### Finding the share of Pb replaced by Ge that gives PbSe (rock salt) the mean nearest-neighbour distance we want

We want the share of Pb replaced by Ge at which the mean nearest-neighbour distance of PbSe (rock salt) reaches 2.940 Å, within 0.010 Å, and we find it with PBE calculations in VASP 6.6.1. The settings we can actually compute are 0, 25, 50, 75 and 100 %, and that is the full list.

We start at 50 % and get 2.984 Å.

That is too high, and one run doesn't tell us which way to go, so we try 75 % next, which gives 2.915 Å. No setting does the job. The neighbours 50 % and 75 % bracket 2.940 Å, but both miss the tolerance. Of the two, 75 % gets nearest, with 2.915 Å. Interpolating linearly between them, we would hit 2.940 Å at about 66 %.